# InSe (R3m): adjusting share of In replaced by Au to obtain a required gap between filled and empty levels

At which share of In replaced by Au does the gap between filled and empty levels of InSe (R3m) reach 0.118 eV, within 0.040 eV? This is determined here through r2SCAN calculations in the unnamed code. The crystal structures had been relaxed beforehand with r2SCAN+rVV10. Calculations are available only at the following settings: 0, 7.14, 12.5 and 25 %.

Starting at 0 %, the value obtained is 0.834 eV.
An extreme setting was used for the first run, and the resulting value exceeded the target. The remaining settings all lie on one side of it. Of these, 7.14 % came next and gave 0.233 eV.
Moving further in the same direction, the next run is made at 12.5 %, with the result 0.094 eV.
This lies within the tolerance, and the search ends here.
An interpolation between the runs places the exact value of 0.118 eV at approximately 11.57 %.

The runs described above are collected in the table that follows, ordered as they were performed.

| share replaced (%) | gap between filled and empty levels (eV) |
|---|---|
| 0 | 0.834 |
| 7.14 | 0.233 |
| 12.5 | 0.094 |